In this exercise, we look for the biaxial strain in the (11-20) plane at which MgZn2Te3 (P3m1) has a strain normal to the plane of 0.667 %, to within 0.100 %. The calculations use PET-OMat-S in UPET. The available runs cover -1.6, -0.8, +0.8 and +1.6 %, and no other settings.

At +0.8 %, the first calculation gives -0.635 %. At this point the result is too low, and a crystal that is stretched in a plane usually gets thinner across it. The search therefore continues with -0.8 %, which yields 0.697 %.

This is within the tolerance, so the search ends here. For exactly 0.667 %, interpolating between the runs gives a setting of about -0.764 %.